# Adjusting the number of layers to reach a target electron affinity in PbO (P4/nmm)

At which number of layers does the electron affinity of PbO (P4/nmm) come to 2.32 eV, within 0.04 eV? This is found out here by a series of calculations with LDA, carried out in CP2K. Before these calculations, the crystal structures had been relaxed with rVV10. For this question, the settings at which runs can be carried out are 1, 2, 3 and 4 layers, and no others.

The search is started at 2 layers, where 2.78 eV is obtained.

So far the value is too high. One run is not enough to show which way to go, so the calculation is repeated at 3 layers, giving 3.04 eV.

The last step was in the wrong direction. For this reason the next calculation is made at 1 layer, on the other side, and 2.33 eV is found.

This is within the tolerance, so the search is complete.